### Finding the pressure that gives AlGaCu2O4 (P2/m) a set minimum direct gap

For AlGaCu2O4 (P2/m), the pressure that gives a minimum direct gap of 1.43 eV, within 0.01 eV, is sought with PBE calculations in VASP. Runs can be made at 0, 2.5, 5, 7.5 and 10 GPa and at no other settings.

At 0 GPa, the result is 1.31 eV.
The first run sat at the edge of the settings and fell short. Only one side is left to try. 2.5 GPa comes next and yields 1.37 eV.
A linear estimate from the last two runs puts the target near 5.0 GPa. The closest setting, 5 GPa, yields 1.43 eV.
That meets the target of 1.43 eV within tolerance. The search stops here, after three runs.